The aim is to find, among 15 crystals that contain iron, one with an orbital moment of the most magnetic element of 0.0680 μB within 0.0020 μB. Candidates are calculated one at a time with PBEsol in GPAW.

Earlier calculations give the maximum atomic spin moment of each candidate, listed below.

```
candidate           max. spin moment of an atom (μB)
Mn2Fe3Co (P-3m1)                               2.103
Fe6Si (R-3m)                                   2.278
FeNiAs (P-62m)                                 1.504
MnFe3Co2 (P-3m1)                               2.584
AlFe3 (Fm-3m)                                  2.335
Fe6SiGe2 (P-62m)                               2.247
FeNiSb (P-62m)                                 2.111
FeCoPdPt (Pmmm)                                2.962
MnFe (CsCl type)                               1.717
FeCo (CsCl type)                               2.742
MnFeIr6 (P4/mmm)                               2.359
Fe6SiGeSn (P-6)                                2.290
FeCo2Pt (P4/mmm)                               2.715
GaFe3 (P6_3/mmc)                               2.109
TaFe3 (Cu3Au type)                             1.060
```

Within crystals that contain iron, earlier data show that crystals with a larger maximum atomic spin moment mostly also have a higher orbital moment of the most magnetic element. This is used to direct the search.

1. The search begins with Fe6SiGe2. Its orbital moment of the most magnetic element is calculated as 0.0625 μB.
2. As the value is below the target, MnFeIr6 is tried next, having a larger maximum atomic spin moment (2.359 μB). It yields 0.1303 μB.
3. Since the result is too high, Fe6SiGeSn is chosen next for its smaller maximum atomic spin moment of 2.290 μB. The result is 0.0693 μB.

This matches the target of 0.0680 μB within the tolerance, so the search is complete.